The question: at which biaxial strain in its plane does the film height of NiO2 (single layer) reach 1.911 Å, within 0.008 Å? We answer it with PW91 calculations in GPAW 26.7.0. The setting is limited to a fixed set. It can take -1.5, 0, +1.5 and +3 %, and nothing in between.

We start at 0 %. The result is 1.887 Å. Too low. With one point the direction is unclear. A second run at +3 % gives 1.812 Å. The last two runs define a straight line. It meets the target at roughly -1.0 %. At -1.5 %, the nearest setting, we get 1.925 Å. We stop here with no setting found. The results for -1.5 % and 0 % lie on either side of 1.911 Å, and no setting lies between them. Both miss the tolerance. The closest result is 1.925 Å, from -1.5 %. The target would be reached at about -0.9 % on a straight line.